We search 14 crystals of three elements for a minimum direct gap of 1.8 eV, allowing a tolerance of 0.2 eV. Each candidate is treated individually with VASP at the B3LYP level. The crystal structures entering these calculations had been optimized with PBE.

For every candidate, the mean atomic mass is available beforehand and is summarized in the table.

| candidate | mean atomic mass (u) |
|---|---|
| SrZrO3 (cubic perovskite) | 45.37 |
| ZnCd3S4 (P-43m) | 66.36 |
| TiSiO4 (P-6m2) | 23.32 |
| MgZnCl4 (Cmmm) | 38.58 |
| Y2Si2O7 (C2/m) | 31.45 |
| SrTiO3 (I4/mcm) | 36.70 |
| HfPbO3 (cubic perovskite) | 86.74 |
| ZrHf3O8 (Cmmm) | 62.89 |
| In5As2P3 (I-4m2) | 81.69 |
| Zn4CdTe5 (I-4m2) | 101.19 |
| Hf4SeS7 (R3m) | 84.78 |
| HfSnO4 (P-4m2) | 60.20 |
| WSnO5 (I4mm) | 54.65 |
| Ge2TeSe (R-3m) | 87.96 |

The choice of the next candidate is informed by earlier results for crystals of three elements, in which the minimum direct gap tends to be smaller where the mean atomic mass is higher. The initial candidate, HfPbO3, returns a minimum direct gap of 4.0 eV. This result is too high, so a crystal with a higher mean atomic mass is chosen next: Zn4CdTe5, with a mean atomic mass of 101.19 u. It gives 1.9 eV. This identifies the crystal sought, and no further candidates need to be examined.